Dependence of the maximum atomic spin moment of TiCrCN (Cm) on biaxial strain in the (001) plane

At which biaxial strain in the (001) plane does the maximum atomic spin moment of TiCrCN (Cm) equal 1.681 μB, within 0.009 μB? The question is answered by PBEsol calculations in SIESTA 5.4.2. The admissible settings for a run are limited to -1.5, -0.75, 0, +0.75 and +1.5 %.

The search begins at 0 %, where the result is 1.634 μB.

With the value too low and the trend unknown, the next run is placed at +1.5 %, giving 1.720 μB.

A linear estimate from the last two runs places the target near +0.82 %. The closest available setting is +0.75 %, which gives 1.678 μB.

The target of 1.681 μB is reached at +0.75 %, with a value of 1.678 μB. This completes the search after three runs.

The runs described above are listed in the following table in the order in which they were carried out.

```
strain (%)	max. spin moment of an atom (μB)
0	1.634
1.5	1.720
0.75	1.678
```